Screening crystals of space group P3m1 for a target density of states near the Fermi level

We search 9 crystals of space group P3m1 for a crystal with a density of states near the Fermi level of 0.650 states/eV per atom, accepting deviations up to 0.020 states/eV per atom. Each candidate is calculated separately with PBE+rVV10L in VASP. Before these calculations, the crystal structures had been relaxed with PBEsol.

The table below gives the known mean atomic mass of all candidates.

```
candidate	mean atomic mass (u)
GeSn	96
Ag2PdSn	110
PtTeS	118
SiGe4Pb3	118
CuAg2Sn	99
LiNiSeS	44
SiGe3Sn4	90
Co2Ni2PdPt	89
Co2Pd2SiGe	72
```

In earlier results for crystals of space group P3m1, those with a higher mean atomic mass have mostly shown a lower density of states near the Fermi level, and the selection of candidates relies on this.

1. For PtTeS, with which the search opens, the result is 0.267 states/eV per atom.
2. Because the last result is too low, we move to SiGe3Sn4, whose mean atomic mass of 90 u is lower. The calculation yields 0.119 states/eV per atom.
3. With SiGe3Sn4 the value moved in the wrong direction, so the mean atomic mass alone does not decide the result. Nevertheless, the search is continued. Since the result lies below the target, we turn to a crystal with a lower mean atomic mass, namely LiNiSeS at 44 u. It gives 0.651 states/eV per atom.

This crystal thus meets the target within the tolerance, which concludes the search after three runs.